In this section, the share of Zn replaced by Cd was sought at which the density of Mg3Zn5S8 (Pm) reached 3.578 g/cm³ to within 0.030 g/cm³. The runs were made with PET-OMAD-S+D3(BJ) in UPET. No settings other than 0, 20, 60, 80 and 100 % could be used for the runs.

At 0 %, the first calculation yielded 3.432 g/cm³. The opening run sat at the limit of the available settings and fell short of the target. With every remaining setting lying on one side, 60 % followed and gave 3.796 g/cm³.

A straight line through the two most recent runs met the target at roughly 24 %. Since 20 % was the nearest available setting, it was taken next. It gave 3.563 g/cm³. This was within the tolerance: 20 % gave 3.563 g/cm³, and the target of 3.578 g/cm³ was reached after three runs.